Goal of this workflow: a c-axis product of resistivity and mean free path of 10.409 ×10⁻¹⁶ Ω m² (within 0.007 ×10⁻¹⁶ Ω m²) for Ti2O (CdI2 type), reached by adjusting the pressure. Each run is a PBEsol calculation in Quantum ESPRESSO. The set of settings that can be run is fixed to 0, 2, 4 and 6 GPa.

At 0 GPa, the first calculation comes out at 10.555 ×10⁻¹⁶ Ω m². With the first run at the end of the range already too high, every remaining candidate lies on one side. The workflow picks 4 GPa and obtains 10.444 ×10⁻¹⁶ Ω m². The last two results, joined by a straight line, point to about 5.3 GPa. Running at the nearest available setting, 6 GPa, gives 10.409 ×10⁻¹⁶ Ω m². This is within the tolerance of the target, so the search stops here.